At what biaxial strain in the (001) plane does the density of Si2GeO6 (C2) come to 2.962 g/cm³, within 0.006 g/cm³? To find out, we ran rigid-ion Morse calculations in LAMMPS at several settings. Because runs can only be done at -1, -0.5, 0, +0.5 and +1 %, the question has to be settled at one of these settings.

The search begins at 0 %, where the value is 3.018 g/cm³. Our current value is too high. Physics points the way here: stretching a crystal usually lowers its density. Following that, we moved to +1 % and obtained 2.963 g/cm³. That is close enough to the target of 2.962 g/cm³, and no further runs are needed.